For WMoS4 (single layer), we search for the biaxial strain in its plane that gives an electron affinity of 4.27 eV within 0.02 eV, calculating each setting with LDA+SOC in GPAW 26.7.0. Before the calculations, all structures were relaxed with a different method, PBEsol. Keep in mind that calculations are available only at -1.5, 0, +1.5 and +3 %, so the answer has to be one of these settings.

A first run at 0 % gives 4.30 eV. Too high. To learn which direction helps, we make a second run at -1.5 % and obtain 4.26 eV. This meets the target of 4.27 eV within the tolerance, so no further runs are needed.